The mean nearest-neighbour distance of TiS (NiAs type) depends on the strain along [1-100] under uniaxial stress, and the task is to find the setting at which it equals 2.473 Å within 0.001 Å. All calculations use PET-MAD-S 1.6 in UPET. The calculations are possible at the settings -3.6, -2.4, -1.2 and 0 % and at no others.

Starting at 0 %, the calculation returns 2.480 Å.

Stretching a crystal usually moves its atoms apart, as is known from physics. With the current value too high, this fixes the side on which the next setting lies, and -1.2 % was therefore run. Its result was 2.473 Å. This is within the tolerance, and the search ends here after two runs.